We seek the number of layers for which the electron affinity of MgCl2 (R-3m) equals 1.759 eV within 0.010 eV. The calculations are done with r2SCAN+D4 using VASP 6.6.1. Before these calculations, all structures had been relaxed with PBE+D3(BJ). Runs were possible only at the settings 1, 2, 3 and 4 layers.

We begin at 3 layers. The result is 1.819 eV. The result is above the target. With only one point, the direction is unknown. A run at 1 layer gives 1.601 eV. The results at 1 layer and 3 layers bracket the target. So 2 layers, which lies in between, is tried next. The result is 1.760 eV. The result is within the tolerance. No further runs are needed.